TaPtS4 (P2/m): adjusting the pressure to set the lattice parameter a

Runs with PBE+D3(BJ) in GPAW were used to locate the pressure at which the lattice parameter a of TaPtS4 (P2/m) equals 5.389 Å to within 0.008 Å. We can run the calculations at 0, 0.5, 1 and 2 GPa and at no other setting.

I started at 0 GPa, which gives 5.478 Å. So far the value is too high. The next setting follows from the fact that pressure usually shortens the lattice parameters, which points to 0.5 GPa. Its result is 5.428 Å.

A straight line through the last two runs reaches the target at about 0.89 GPa. The nearest available setting is 1 GPa, which gives 5.386 Å. At 1 GPa the result is 5.386 Å, so the target is met after three runs.

The table below lists every run from the steps above in chronological order.

\begin{tabular}{lr}
\hline
pressure (GPa) & a (Å) \\
\hline
0 & 5.478 \\
0.5 & 5.428 \\
1 & 5.386 \\
\hline
\end{tabular}